## Finding the thickness of a film with (110) faces that gives MoSiGe (I4mm) the wanted density of states near the Fermi level

The question for MoSiGe (I4mm) is at which thickness of a film with (110) faces its density of states near the Fermi level reaches 0.586 states/eV per atom, within 0.001 states/eV per atom. I am answering it with WC calculations in GPAW. Before these calculations, the structures had been relaxed with PBE. My runs are restricted to 4.6, 6.9, 9.3 and 11.6 Å.

At 4.6 Å I get 0.754 states/eV per atom. Since the first value, taken at one end of the available settings, was too high, the remaining candidates all lie on a single side. Next comes 6.9 Å, and it gives 0.740 states/eV per atom. I kept going in the same direction, to 9.3 Å, since the last step was not large enough. This gave 0.586 states/eV per atom. This result lies within the tolerance, and I ended the search at this point.